I sought the pressure at which the lattice parameter a of KIn9Co2 (P6/mmm) comes to 8.66 Å with a tolerance of 0.01 Å, running PET-MAD-S 1.6 calculations in UPET 0.3.1 at several settings. Calculations are available only at the following settings: 0, 0.5, 1 and 2 GPa.

A first calculation at 0 GPa yields 8.71 Å.

The search has so far produced a value that is too high. As pressure usually shortens the lattice parameters, the setting to try next is 1 GPa. Its result is 8.66 Å.

The result falls within the tolerance, and two runs were enough to reach it.